In-plane stress of ZnGeO3 (R-3) as a function of biaxial strain in the (10-10) plane

We want the biaxial strain in the (10-10) plane that brings the in-plane stress of ZnGeO3 (R-3) to -2.599 GPa. A deviation of up to 0.200 GPa is accepted. The runs use PBE, in CP2K 2026.2. We can only run the calculations at -1, -0.5, +0.5 and +1 %.

The first run is at +1 %. It gives 2.064 GPa.

So far the value is too high. Since more stretching needs more tensile stress, the search moves to +0.5 %. The result is 1.233 GPa.

The change was in the right direction but too small. At -0.5 %, further along, we get -1.288 GPa.

From the last two runs, a linear estimate gives roughly -1.02 %. The closest setting we can use is -1 %. There the value is -2.714 GPa.

The result falls within the tolerance. No further runs are needed.